For WMo3S8 (single layer), the aim was to find the strain along a shortest lattice vector under uniaxial stress at which the ionisation energy reaches 5.932 eV, to within 0.006 eV. The calculations were made with r2SCAN in VASP. Runs are possible only at the following settings: 0, +1.5, +3 and +4.5 %.

The starting point was 0 %, where the result was 6.039 eV. With the extreme setting of the first run giving too high a result, every remaining candidate lay on a single side of it. Of these, +3 % was tried next, and the calculation returned 5.960 eV. The last two runs, joined by a straight line, suggest about +4.1 %. At +4.5 %, the nearest setting available, the result was 5.928 eV. As this is within the tolerance, no further runs were needed. The search took three runs in total.